### What pressure gives Lu2Ge2O5 (P-3m1) the density we are after

You wanted to know what pressure brings the density of Lu2Ge2O5 (P-3m1) to 8.2 g/cm³, give or take 0.1 g/cm³. I ran PBEsol calculations in CP2K to find out. The calculations can only be run at 0, 2, 4 and 8 GPa.

To begin with I did a run at 4 GPa and got 7.9 g/cm³.

So far the value had come out too low. As pressure raises the density, the sensible next step was 8 GPa, and that run gave 8.2 g/cm³.

So 8 GPa does the job, giving 8.2 g/cm³ against the target of 8.2 g/cm³, and it took two runs.